At which pressure does the volume per atom of MgTiO3 (R-3) come to 9.82 Å³, within 0.02 Å³? This was answered with PET-OMAD-S+D3(BJ) calculations in UPET. Runs were possible only at 0, 3, 6 and 9 GPa.

The first run, at 0 GPa, gave 9.98 Å³.

The last value came out too high. As pressure lowers the volume per atom, the appropriate side was clear, and 3 GPa produced 9.82 Å³.

As this lay within the tolerance, the search stopped here, having used two runs.